We want the biaxial strain in the (111) plane at which PbF2 (fluorite) has a maximum zone-centre phonon frequency without LO shift of 257.87 cm⁻¹, to within 0.80 cm⁻¹. To find it we run PBEsol in VASP 6.6.1 at several settings. Only -3, -1.5, 0, +1.5 and +3 % are available as settings for a run.

A first calculation at 0 % yields 251.19 cm⁻¹. We are below the target and do not yet know which way to move. So the next run is at -3 %, which gives 266.13 cm⁻¹. From the last two runs, a straight line predicts the target at roughly -1.3 %. The nearest setting on offer is -1.5 %. It yields 258.35 cm⁻¹. This is within the tolerance, and the search is complete after three runs.